To find a density of 5.6 g/cm³ within 0.1 g/cm³ among 9 crystals that contain arsenic, we calculated the candidates one at a time with PET-OMAD-S in UPET 0.3.1. The table below gives the known mean atomic mass of each candidate.

| candidate | mean atomic mass (u) |
|---|---|
| Al5SbAs2P2 (I-4m2) | 46.85 |
| Mo2SbAs (P-6m2) | 97.15 |
| In8SbAs4P3 (R3m) | 89.56 |
| Al2In2SbAs2P (Amm2) | 73.27 |
| AlGaIn2As4 (R3m) | 78.25 |
| GaAs (R-3m) | 72.32 |
| GaInSbAs (I-4m2) | 95.31 |
| Al4InAs3P2 (R3m) | 50.95 |
| Al6AsN5 (P31m) | 25.57 |

In earlier results for crystals that contain arsenic, the ones with a higher mean atomic mass have mostly had a higher density too. We use this to pick the next candidate.

We start with Al2In2SbAs2P, which gives 4.6 g/cm³.

The result is below the target, so the next candidate should have a higher mean atomic mass. In8SbAs4P3, with 89.56 u, comes out at 5.3 g/cm³.

From the last two results, a straight line suggests a mean atomic mass of roughly 96.54 u. We try Mo2SbAs (97.15 u), the nearest remaining, and get 9.3 g/cm³.

Going by a linear estimate through the last two results, the target needs a mean atomic mass of about 90.13 u. Next is GaInSbAs, closest at 95.31 u, which gives 5.6 g/cm³.

So this is the crystal we were looking for.